The aim is a crystal with a formation energy of -0.42 eV/atom, within 0.10 eV/atom, chosen from 11 crystals that contain barium. Candidates are calculated one by one with r2SCAN in VASP. Earlier calculations give me the mean nearest-neighbour distance for each candidate, as follows.

| candidate | mean nearest-neighbour distance (Å) |
|---|---|
| BaH2 (Pnma) | 2.67 |
| Ba2SrZr2SnO9 (Cmmm) | 2.24 |
| BaAlPb (P-6m2) | 3.08 |
| Ba2HfPbO6 (P4/mmm) | 2.26 |
| CsBaH3 (cubic perovskite) | 2.81 |
| BaS (P6_3/mmc) | 3.11 |
| BaRh2B2 (I4/mmm) | 2.37 |
| BaSr2Nb3O9 (P-3m1) | 2.19 |
| BaSrTi2O6 (Fm-3m) | 2.15 |
| BaZrSe3 (P6_3/mmc) | 2.87 |
| BaBiO3 (P2_1/c) | 2.26 |

I rely on a pattern seen earlier for crystals that contain barium: those with a larger mean nearest-neighbour distance mostly show a higher formation energy.

To begin, I calculate BaH2 and obtain a formation energy of -0.64 eV/atom.

Too low, then. I move to CsBaH3, whose mean nearest-neighbour distance is larger at 2.81 Å, and get -0.40 eV/atom.

The result lies within the tolerance of the target, which makes this the crystal I wanted.